### Searching crystals of space group Cm for a target mean nearest-neighbour distance

We screen 13 crystals of space group Cm for a mean nearest-neighbour distance of 2.43 Å, with a tolerance of 0.03 Å. Each calculation uses SevenNet-l3i5 in SevenNet and treats a single candidate. The mean atomic mass is already known for every candidate, as listed below.

| candidate | mean atomic mass (u) |
|---|---|
| Al3GaIn2As3N3 | 53.92 |
| Zn2HgO3 | 63.22 |
| WMoSi2Ge2 | 80.20 |
| Ga5SbAsPN2 | 60.43 |
| ZrV3Si8 | 39.06 |
| Bi2SbAs3 | 127.41 |
| Ga4In2AsP5 | 61.53 |
| GaIn5As5P | 87.45 |
| CuAgSi4P6 | 39.13 |
| Cd3HgS4 | 83.26 |
| Si7C | 26.08 |
| Ga3InAs2P2 | 66.97 |
| ScAl3O6 | 22.19 |

Earlier results for crystals of space group Cm show that a higher mean atomic mass mostly goes with a larger mean nearest-neighbour distance. This trend guides the choice of candidates.

GaIn5As5P is calculated first. The result is 2.59 Å.

Since the value is above the target, we try Ga3InAs2P2, with a lower mean atomic mass of 66.97 u. This gives 2.43 Å.

This crystal is therefore the one sought, and the search ends.